## Finding the share of Cr replaced by Mo that gives NbCr2 (cubic Laves) the wanted lattice parameter a

I want to find the share of Cr replaced by Mo at which NbCr2 (cubic Laves) has a lattice parameter a of 7.346 Å, to within 0.020 Å. The runs use HSE12s in the unnamed code. Runs are possible only at the following settings: 0, 25, 75 and 100 %.

At 0 % the result is 6.850 Å.

The starting point was the extreme setting, and the value it produced was too low. Because no setting lies further out, the remaining candidates are all on one side. Running 25 % gives 7.009 Å.

A linear estimate from the last two points puts the target near 78 %. I run at 75 %, the closest setting, and get 7.278 Å.

The last step went the right way but not far enough, so the next run is at 100 %. It gives 7.385 Å.

The available settings do not allow a result within the tolerance of the target. The two neighbours 75 % and 100 % bracket the target of 7.346 Å, but both miss it. The better of them is 100 %, with 7.385 Å. Drawing a straight line between their results, the target is reached at about 91 %.